There are 10 crystals of space group I4/mcm to choose from. The target is a lattice parameter a of 5.692 Å, with a tolerance of 0.030 Å. The candidates are calculated one after another with SevenNet-0+D3(BJ) in SevenNet.

The mean atomic mass does not need to be calculated. The table lists it for every candidate.

```
candidate,mean atomic mass (u)
AlBiO3,56.79
SrTiO3,36.70
YAlO3,32.78
LuAlO3,49.99
ScAlO3,23.99
LaAlO3,42.78
AlInO3,37.96
SrHfO3,62.82
SrZrO3,45.37
CsPb2Cl5,90.57
```

Among crystals of space group I4/mcm, a higher mean atomic mass mostly goes with a larger lattice parameter a. This is known from earlier results. It helps us choose the next candidate.

The first crystal to be calculated is CsPb2Cl5. It gives 8.105 Å.

This is too high. The next choice is AlInO3, which has a lower mean atomic mass of 37.96 u. Its result is 5.341 Å.

A linear estimate from the last two results gives a mean atomic mass of about 44.64 u. The closest remaining candidate is SrZrO3, at 45.37 u. Its result is 5.792 Å.

I drew a straight line through the last two results. It meets the target at a mean atomic mass of roughly 43.73 u. LaAlO3 is nearest to this, with 42.78 u, and gives 5.346 Å.

After four runs, no matching crystal was found. The search rule and the earlier results set the expected mean atomic mass between 42.78 u and 45.37 u. However, no untried candidate has a mean atomic mass in this interval. The nearest result belongs to SrZrO3, with a value of 5.792 Å.